Our task is to find the biaxial strain in the (0001) plane that brings the volume per atom of ZnCdSn2O6 (R3) to 12.327 Å³, within 0.009 Å³. Each trial is a calculation with PBEsol, run in VASP. Only a fixed set of settings can be run: -0.5, 0, +0.5 and +1 %.

The first run, at +0.5 %, gives 12.262 Å³. Here the result is too low. Since stretching a crystal usually gives it more volume, we can tell where to look rather than guess. The next run uses +1 %, and it yields 12.321 Å³. This is within the tolerance of the target, so the search ends after two runs.